This section looks at the density of BaHfFe2Si2 (P4mm). We look for the biaxial strain in the (100) plane where it equals 6.737 g/cm³, within 0.010 g/cm³. All runs use SevenNet-0 in SevenNet. Only the following settings are possible for the runs: -1.6, -0.8, 0, +0.8 and +1.6 %.

At 0 %, the first run gives 6.663 g/cm³.

It is known that stretching a crystal usually lowers its density. The current value is too low, so the next setting was -0.8 %. This run gave 6.733 g/cm³. This result is within the tolerance. The search took two runs in total.